**Screening crystals of two elements by effective hole mass**

The question is which of 9 crystals of two elements has an effective hole mass of 0.47 mₑ, within 0.02 mₑ. We calculate the effective hole mass one candidate at a time, with LDA in VASP 6.6.1. The table below gives the band gap of the candidates, as found in earlier calculations.

| candidate | band gap (eV) |
|---|---|
| BAs (wurtzite) | 1.0 |
| Ta2O5 (Cm) | 3.1 |
| WS2 (P6_3/mmc) | 0.9 |
| BP (wurtzite) | 0.8 |
| SiC3 (Fmm2) | 0.6 |
| SnC (R3m) | 1.0 |
| GaN (wurtzite) | 2.1 |
| Si9Ge (R3m) | 0.4 |
| BN (wurtzite) | 4.9 |

We are guided by earlier results for crystals of two elements, in which those with a larger band gap mostly show a larger effective hole mass.

The first candidate is SnC, and its effective hole mass comes out as 0.24 mₑ. Since the value is too low, we pick a candidate with a larger band gap. That is GaN, at 2.1 eV, which yields 0.48 mₑ. This crystal satisfies the requirement, and we can stop after two runs.